Progress report: searching films with (100) faces that contain tellurium for a given electron affinity

My aim is a crystal among 13 films with (100) faces that contain tellurium with an electron affinity of 3.3 eV, give or take 0.1 eV. I run PBEsol calculations in the unnamed plane-wave code for one candidate after another.

Before choosing, I collected the band gap of each candidate from earlier calculations, as shown in the following table.

| candidate | crystal structure | film | band gap (eV) |
|---|---|---|---|
| La2SbTe3(100) | P4/nmm | 8.8 Å | 0.28 |
| TeO2(100) | P4_12_12 | 9.7 Å | 2.74 |
| Zn4TeSe2S(100) | I-42m | 11.4 Å | 0.65 |
| CdCu2SiTe4(100) | I-42m | 12.2 Å | 0.58 |
| ZnCd2Te3(100) | Imm2 | 4.5 Å | 2.09 |
| Al2CuAgTe4(100) | I-42m | 15.2 Å | 0.50 |
| In2CuAgTe2Se2(100) | C2 | 12.2 Å | 0.65 |
| Zn2CdTe3(100) | I-4m2 | 11.0 Å | 1.49 |
| Cu2SiTe3(100) | Imm2 | 4.2 Å | 0.64 |
| Pb3Te2S(100) | I4/mmm | 4.5 Å | 1.10 |
| Zn4CdTeSe4(100) | Imm2 | 8.2 Å | 1.55 |
| Zn5TeSe4(100) | I-4m2 | 4.1 Å | 2.01 |
| MgZnHgTe3(100) | Imm2 | 11.2 Å | 1.19 |

I used a trend from earlier results for films with (100) faces that contain tellurium. Those with a larger band gap mostly have a smaller electron affinity. First I calculated Zn4TeSe2S(100), and the electron affinity is 4.2 eV. Since the result is too high, I moved to Zn5TeSe4(100), whose band gap is larger at 2.01 eV. The result is 3.3 eV. This is the crystal I was looking for, so the search ends after two runs.